Runs with r2SCAN in the unnamed code are used to find the share of Ge replaced by Si that brings the band gap of ZrMnIrGe (F-43m) to 0.953 eV, within 0.010 eV. Calculations are available only at 0, 33.3, 66.7 and 100 %.

The search starts at 33.3 %, which gives 0.864 eV. Too low, but a single run gives no direction. A second run at 100 % gives 1.037 eV.

By a straight line through the last two points the target lies at about 68 %. The run at 66.7 %, nearest to it, gives 0.953 eV. This meets the target of 0.953 eV within the tolerance after three runs.